The aim is to establish, by r2SCAN calculations in the unnamed plane-wave code, the biaxial strain in the plane normal to [111] at which the shortest interatomic distance of InSb (zinc blende) equals 2.798 Å to within 0.002 Å. The settings that can be calculated are -2.5, -2.08, -1.67, -1.25, -0.42 and 0 %. Values in between cannot be run.

We began at 0 %, which gives 2.839 Å. With the current result too high, the search moves to −0.42 %, because stretching a crystal usually moves its atoms apart. The new value is 2.832 Å. A straight line through the last two runs reaches the target at about −2.46 %. The nearest available setting is −2.5 %, which gives 2.799 Å. This meets the target of 2.798 Å within tolerance. The search is complete after three runs.